The minimum direct gap of crystals that contain zinc: a targeted screening

Among 12 crystals that contain zinc, we seek one whose minimum direct gap equals 2.178 eV within 0.100 eV, evaluating the candidates one after another with r2SCAN in VASP. Before these calculations, the structures had been relaxed with PBEsol.

The table below gives the known mean atomic mass of each candidate.

```json
[
  {"candidate": "Zn2Cd4Se3S3 (P3m1)", "mean atomic mass (u)": 76.12},
  {"candidate": "CaZnO2 (Pmmn)", "mean atomic mass (u)": 34.36},
  {"candidate": "ZnCdSeS (Pmc2_1)", "mean atomic mass (u)": 72.21},
  {"candidate": "Mg3Zn5SeS7 (P3m1)", "mean atomic mass (u)": 43.95},
  {"candidate": "Zn3Te2Se (Imm2)", "mean atomic mass (u)": 88.39},
  {"candidate": "Zn2AlInO5 (P6_3/mmc)", "mean atomic mass (u)": 39.17},
  {"candidate": "Zn2GaInO5 (P6_3/mmc)", "mean atomic mass (u)": 43.92},
  {"candidate": "Lu2ZnO4 (I4/mmm)", "mean atomic mass (u)": 68.47},
  {"candidate": "ZnSiO3 (C2/m)", "mean atomic mass (u)": 28.29},
  {"candidate": "Zn4CdTe2Se3 (R3m)", "mean atomic mass (u)": 86.60},
  {"candidate": "Zn2In2CdO6 (R3m)", "mean atomic mass (u)": 51.71},
  {"candidate": "Zn2SiSnO6 (R3)", "mean atomic mass (u)": 37.35}
]
```

Since earlier results for crystals that contain zinc show a higher mean atomic mass mostly accompanying a smaller minimum direct gap, the search among them relied on this tendency. The first calculation, for Zn2GaInO5, yields 1.784 eV. The result is below the target, so Zn2SiSnO6, with a lower mean atomic mass of 37.35 u, is calculated next and gives 3.166 eV. Since the result lies above the target, we turn to a crystal with a higher mean atomic mass, namely Zn2AlInO5 (39.17 u), which yields 2.183 eV. The search thus ends with this crystal as the one that was sought.